The aim is to find, among 10 crystals that contain gallium, one with a minimum direct gap of 1.238 eV, within 0.060 eV. We calculate the minimum direct gap for one candidate at a time with PBE in SIESTA.

The mean nearest-neighbour distance of every candidate is already known from earlier calculations:

| candidate | mean nearest-neighbour distance (Å) |
|---|---|
| AlGa4InN6 (Cm) | 1.9673 |
| YAl2Ga2N5 (Cm) | 2.0453 |
| CaGaSnH (P3m1) | 2.1799 |
| SrGaGeH (P3m1) | 2.1507 |
| AlGa5N6 (Cm) | 1.9512 |
| Al2GaAsP2 (Imm2) | 2.4116 |
| Ga2Te5 (I4/m) | 2.7564 |
| AlGaInN3 (P2_1) | 1.9661 |
| Ga3AlAs4 (Pmm2) | 2.4943 |
| GaAlN2 (R-3m) | 2.0792 |

In earlier results for crystals that contain gallium, the ones with a larger mean nearest-neighbour distance have mostly had a smaller minimum direct gap. We use this to pick the next candidate. We start with CaGaSnH, which gives 0.741 eV. Too low. We move to a smaller mean nearest-neighbour distance and try AlGa4InN6 (1.9673 Å), which gives 1.268 eV. This is the crystal the search was after, found after two runs.